Matching a target mean nearest-neighbour distance among crystals that contain arsenic

The aim is to find, among 9 crystals that contain arsenic, one whose mean nearest-neighbour distance is 2.225 Å within 0.020 Å. Candidates are done one at a time, with r2SCAN in VASP. Known beforehand is the mean atomic mass of every candidate:

```
candidate    structure  mean atomic mass (u)
Ga5AsP4             Cm                 54.74
In4B2As3P3          Cm                 66.55
AlBAs2            P3m1                 46.91
AlSbAsP             Cm                 63.66
Ba2Pd4BiAs3       I4mm                113.41
AlGa5Sb4As2         C2                 84.37
AlIn3SbAsP2         Pm                 78.76
Ag6AsPO6            R3                 60.65
InAs         NiAs type                 94.87
```

In crystals that contain arsenic, mean atomic mass and mean nearest-neighbour distance mostly rise together, according to earlier results. So a higher mean atomic mass points to a larger mean nearest-neighbour distance. This guides the choice.

The first calculation, for Ag6AsPO6, gives 1.951 Å. The result lies below the target. Next is AlIn3SbAsP2, with a higher mean atomic mass of 78.76 u. It gives 2.539 Å. A straight line through the last two results reaches the target at a mean atomic mass near 69.09 u. The closest candidate still left is In4B2As3P3 (66.55 u), which gives 2.220 Å. This is the crystal sought. The search took three runs.